# A screen of mercury-doped crystals for a target change in volume per atom

We searched 9 mercury-doped crystals for a change in volume per atom of 3.669 % (within 0.300 %). The change in volume per atom of each candidate was computed in turn with PET-OMat-S in UPET.

Each candidate's distance to the site's neighbours is already available from earlier calculations, and we list these values here.

| candidate | crystal structure | defect | mean distance to neighbours (Å) |
|---|---|---|---|
| VAlO4 | I-4m2 | Hg-doped, cell of 30 atoms | 2.39 |
| CdSe | wurtzite | Hg-doped, cell of 36 atoms | 2.71 |
| InBi | zinc blende | Hg-doped, cell of 32 atoms | 2.93 |
| La2AlFeO6 | R-3 | Hg-doped, cell of 40 atoms | 2.23 |
| ZnSiP2 | I-42d | Hg-doped, cell of 40 atoms | 2.53 |
| Al4C3 | R-3m | Hg-doped, cell of 28 atoms | 2.27 |
| GaBPN | Pmn2_1 | Hg-doped, cell of 32 atoms | 2.24 |
| LiNbO3 | R-3 | Hg-doped, cell of 40 atoms | 2.37 |
| TaNbAl6 | C2/m | Hg-doped, cell of 24 atoms | 2.88 |

In earlier results for mercury-doped crystals, candidates with a larger distance to the site's neighbours mostly had a smaller change in volume per atom, so we let the distance to the site's neighbours steer the search. Calculating Hg-doped ZnSiP2 first, we find a change in volume per atom of 1.194 %. The value lies below the target, so we move to Hg-doped LiNbO3, whose smaller distance to the site's neighbours of 2.37 Å should help. It gives 2.713 %. A straight line through the last two results puts the target at a distance to the site's neighbours of about 2.27 Å. Of the candidates left, Hg-doped Al4C3 comes nearest, with 2.27 Å, and it gives 3.509 %. This meets the target of 3.669 % within the tolerance, so the search ends with this crystal.